### Finding the shear strain between [001] and [110] that gives AlNi6Ge (P4/mmm) a chosen mean nearest-neighbour distance

For AlNi6Ge (P4/mmm), I searched for the shear strain between [001] and [110] that gives a mean nearest-neighbour distance of 2.5027 Å within 0.0020 Å, using calculations with PBE in VASP. Runs were possible only at 0, +1.2, +2.4 and +3.6 %, so I had to choose from these values.

For a starting point I chose 0 %. This gave 2.5261 Å. The starting setting was already at the limit of the range, and the value was too high, so only one direction was left to search. The run with +1.2 % gave 2.5153 Å. A straight line through the last two runs reaches the target at about +2.6 %. The nearest setting I could use was +2.4 %, and it gave 2.5040 Å. That is close enough to the target of 2.5027 Å, and the search ended after three runs.